Using GPAW and PBEsol, we look for the pressure at which the calculated mean nearest-neighbour distance of LuNbO4 (P-4m2) equals 2.0500 Å, allowing a deviation of 0.0007 Å. The set of possible settings is fixed: runs can be made at 0, 4, 8, 12 and 16 GPa, but not at any other value.

The first calculation, at 0 GPa, yields 2.0597 Å.

Our current result is too high, and we know that pressure usually brings the atoms closer together. This tells us which side of the range to search, and the next run, with 4 GPa, gives 2.0561 Å.

If we draw a straight line through the two most recent results, it meets the target near 10.8 GPa. We therefore run at 12 GPa, the closest setting we can use, and get 2.0495 Å.

Since the value now falls within the tolerance, no further runs are needed, and the search finishes after three runs.